Screening crystals of two elements by band gap

One of 11 crystals of two elements is to be found whose band gap is 4.59 eV, to within 0.20 eV. PW91 calculations in SIESTA 5.4.2 treat one candidate at a time. The geometries come from a prior relaxation with r2SCAN.

The table lists the known mean atomic mass of each candidate.

```
candidate  structure  mean atomic mass (u)
Bi2Se          P-3m1                 165.6
Si5Ge3            Cm                  44.8
In2O3           R-3c                  55.5
SiGe3             Cm                  61.5
Ga7Pt3         Im-3m                 107.3
Zn7Pt3         Im-3m                 104.3
HfO2          P2_1/c                  70.2
In4Au           Ccce                 131.2
Al2O3           R-3c                  20.4
TiO2          P2_1/c                  26.6
Pt3Sn7         Im-3m                 141.6
```

For crystals of two elements, a higher mean atomic mass has mostly gone with a smaller band gap in earlier results, and the choice follows this.

For In4Au, the first candidate, the band gap is 0.00 eV. Too low, so next a crystal with a lower mean atomic mass: TiO2, at 26.6 u. It gives 2.25 eV. The result is below the target. A lower mean atomic mass is needed, so Al2O3 (20.4 u) comes next and gives 6.30 eV. All three runs are done, and none gives the wanted crystal. By the search rule and the results, its mean atomic mass should be between 20.4 u and 26.6 u, but no untried candidate falls there. The closest result was 6.30 eV, for Al2O3.